**Setting the volume per atom of CdTiO3 (R-3) by means of pressure**

The target is a volume per atom of 11.787 Å³ for CdTiO3 (R-3), with a tolerance of 0.030 Å³. The setting varied is the pressure. Each run uses r2SCAN in VASP. Calculations are available only at 0, 2, 4, 6 and 8 GPa.

Run 1 is at 0 GPa and gives 11.916 Å³. A result that is too high calls for a change of setting. The change is chosen because pressure lowers the volume per atom. 2 GPa is taken next. It yields 11.779 Å³.

This value is close enough to the target. The search is complete. Interpolation between the runs puts exactly 11.787 Å³ at about 1.88 GPa.